Goal: find the pressure at which the band gap of AlGaAu2S4 (I-4) equals 0.324 eV to within 0.010 eV. Method: PBE calculations in VASP. For this question, the set of allowed settings is fixed: 0, 1.5, 3, 4.5 and 6 GPa.

The first run, at 0 GPa, gives 0.295 eV. The result of the first run, made at the edge of the range of settings, was below the target. This leaves settings on one side only. Of these, 3 GPa is run next, with the result 0.430 eV. We know the target lies between the results for 0 GPa and 3 GPa, so we run at 1.5 GPa in between. It gives 0.365 eV. No available setting meets the tolerance. The settings 0 GPa and 1.5 GPa are neighbours, and the target of 0.324 eV falls between their results. Of these, 0 GPa comes closest, with 0.295 eV. Linear interpolation between them places the target at about 0.6 GPa.

For reference, the runs described so far are given below in the order of calculation.

```
pressure (GPa),band gap (eV)
0,0.295
3,0.430
1.5,0.365
```